We sought, among 12 crystals of space group R3, a crystal with a band gap of 1.82 eV to within 0.10 eV. Candidates were calculated one after another with PW91 using GPAW 26.7.0. These calculations were performed on structures relaxed earlier with PBEsol. The mean atomic mass of each candidate is already known and is listed below.

| candidate | mean atomic mass (u) |
|---|---|
| Ni4Si3Ge | 49.0 |
| Al3Pd4Ge | 72.4 |
| Li2BiSbO6 | 44.1 |
| Li4TaNb2BiO12 | 39.8 |
| TiAl2BiO6 | 40.7 |
| NaLiTa2O6 | 48.8 |
| LaFe2BiO6 | 55.6 |
| Sc2AlGaO6 | 28.3 |
| Al4Ni3Pt | 59.9 |
| Li2NbSbO6 | 32.5 |
| Li2TaSbO6 | 41.3 |
| TaNbAg2O6 | 58.6 |

For crystals of space group R3, earlier results indicate that the band gap is mostly smaller where the mean atomic mass is higher. The search made use of this relation. The first candidate, TiAl2BiO6, gives a band gap of 0.00 eV. To raise the result, we selected a crystal with a lower mean atomic mass: Sc2AlGaO6, at 28.3 u. Its calculation yields 4.46 eV. Fitting a straight line to the last two points, the target corresponds to a mean atomic mass near 35.6 u. Li2NbSbO6, at 32.5 u, is the nearest candidate left and yields 3.06 eV. A straight line through the two most recent results meets the target at a mean atomic mass near 36.2 u. The nearest remaining candidate, Li4TaNb2BiO12 with 39.8 u, gives 1.87 eV. With the tolerance met, this crystal is identified as the one sought.